Here's the question. At what shear strain between [010] and [001] does the mean nearest-neighbour distance of Sb6Te8Se (Cm) reach 2.978 Å, within 0.001 Å? We answer it with PBE+D3(BJ) calculations in VASP. Runs are possible at 0, +1.2, +2.4 and +3.6 %. That's the full list.

The first run is at 0 %, and it gives 2.988 Å. The first run used the extreme setting. Its value came out too high. That leaves one direction. We try +2.4 % and get 2.978 Å. That is inside the tolerance. We end the search after two runs.